Screening crystals of space group R3m for a target minimum optical phonon frequency

Target: a minimum optical phonon frequency of 23 cm⁻¹, within 3 cm⁻¹, among 14 crystals of space group R3m. Calculations run one candidate at a time, with PET-OMAD-S in UPET 0.3.1. The candidates, with bulk modulus as known from earlier calculations:

```
candidate     bulk modulus (GPa)
Ge3Pb                      47.56
Hg5Te2Se3                  45.34
Mg6HgTe7                   40.14
ZrHf3CN3                  249.64
Ga2PN                     108.43
Al3In2As3P2                66.52
Ga3InSb3As                 49.14
Mg2Zn3Te3Se2               46.40
CdSnBiSb                   36.56
Ga4InSb3As2                50.67
Al3GaSb2As2                55.51
Zr2Ta2SiC3                199.22
Ga3AlAs4                   64.56
Sc3AlInN5                 200.09
```

Among crystals of space group R3m, a higher bulk modulus has mostly gone with a higher minimum optical phonon frequency in earlier results, so that guides which candidate to try.

1. Starting with Zr2Ta2SiC3: 76 cm⁻¹.
2. The value lies above the target. A lower bulk modulus is called for, and Al3In2As3P2, at 66.52 GPa, gives 39 cm⁻¹.
3. Since the value is too high, CdSnBiSb is tried next for its lower bulk modulus of 36.56 GPa. It gives 22 cm⁻¹.

This is the crystal sought, and the search ends.